**Looking through crystals that contain magnesium for a given band gap**

The question is which of 15 crystals that contain magnesium reaches a band gap of 3.767 eV within 0.200 eV. Each candidate gets its own PBE+D4 calculation in CP2K 2026.2.

The mean nearest-neighbour distance of each candidate is known from earlier calculations:

| candidate | structure | mean nearest-neighbour distance (Å) |
|---|---|---|
| MgZn2Se3 | I-4m2 | 2.487 |
| MgSe | zinc blende | 2.587 |
| MgSe | rock salt | 2.743 |
| MgCdTe2 | R3m | 2.803 |
| Mg4Zn3CdTe8 | R3m | 2.703 |
| MgCl2 | CdI2 type | 2.536 |
| MgZnO2 | Cmmm | 1.967 |
| RbKMg2F6 | Fm-3m | 2.223 |
| MgCO3 | R-3c | 1.467 |
| MgB2 | P6/mmm | 2.005 |
| Li2MgAg3 | P-3m1 | 2.732 |
| MgTe | rock salt | 2.971 |
| MgSiN2 | I-42d | 1.843 |
| Rb2MgZnF6 | P4/mmm | 2.247 |
| MgH2 | rutile | 1.923 |

Earlier results for crystals that contain magnesium show that those with a larger mean nearest-neighbour distance mostly have a smaller band gap. I use this to guide the choice. My first calculation is for MgB2. The result is 0.000 eV. Too low, so I move to a smaller mean nearest-neighbour distance and pick MgCO3 (1.467 Å). The result is 4.955 eV. That is too high, so I take a crystal with a larger mean nearest-neighbour distance: MgSiN2, with 1.843 Å. It gives 3.650 eV. This is the crystal I was looking for.